**Finding the share of In replaced by Al that gives In2AsP (Cm) a chosen volume per atom**

This part searches for a value of the share of In replaced by Al that brings the volume per atom of In2AsP (Cm) to 23.131 Å³. Results within 0.300 Å³ count as a match. The method is PET-OMat-S, and the program is UPET 0.3.1. Results can be computed for 0, 16.7, 66.7, 83.3 and 100 %, but not for any other setting.

The first calculation is at 16.7 %. The result is 26.931 Å³. The result is above the target. With only one run, the direction is not yet known. A second run at 0 % gives 28.026 Å³. The last step was in the wrong direction. The search turns around. The run at 66.7 % gives 23.909 Å³. Following a straight line through the last two points, the target lies near 79 %. The next run is therefore at 83.3 %. It gives 23.038 Å³. This is within the tolerance. The search is complete.